The task is to find which of 8 crystals of space group P3m1 has a minimum direct gap of 1.2 eV, within 0.1 eV. The minimum direct gap is calculated for one candidate at a time with WC in SIESTA. Structures were taken from a prior relaxation with r2SCAN.

For all candidates the mean atomic mass is available in advance:

```json
[
  {"candidate": "ScInN2", "mean atomic mass (u)": 47},
  {"candidate": "Al2GaSb3", "mean atomic mass (u)": 81},
  {"candidate": "Mg4TeSe3", "mean atomic mass (u)": 58},
  {"candidate": "In2BN3", "mean atomic mass (u)": 47},
  {"candidate": "LaAlO3", "mean atomic mass (u)": 43},
  {"candidate": "LaScO3", "mean atomic mass (u)": 46},
  {"candidate": "MgZn2CdS4", "mean atomic mass (u)": 49},
  {"candidate": "GeC", "mean atomic mass (u)": 42}
]
```

Earlier results show that minimum direct gaps of crystals of space group P3m1 mostly fall as their mean atomic masses rise. The choice of candidates follows this. For LaScO3, the first candidate, the calculated minimum direct gap is 3.7 eV. Since the value is above the target, Al2GaSb3 is chosen next for its higher mean atomic mass of 81 u. It yields 0.5 eV. Below target. Next is Mg4TeSe3, with a lower mean atomic mass (58 u). Result: 1.7 eV. The search terminates here, after three runs, with no crystal found. The current results, read against the search rule, indicate a mean atomic mass between 58 u and 81 u for the wanted crystal. No remaining candidate has a mean atomic mass within these limits. The closest computed value was 1.7 eV, for Mg4TeSe3.